The question addressed here is at which biaxial strain in the (001) plane the mean nearest-neighbour distance of LaH2 (fluorite) reaches 2.4693 Å, within 0.0010 Å, and calculations with the unnamed plane-wave code at the r2SCAN level are used to answer it. It should be kept in mind that the available settings are limited to 0, +1, +2 and +3 %.

The first run, at 0 %, gives 2.4537 Å.

The result so far was too low, and since stretching a crystal usually moves its atoms apart, the next run used +2 %, which gave 2.4697 Å.

This value is within the tolerance of the target, so no further runs were needed, and the search was complete after two runs.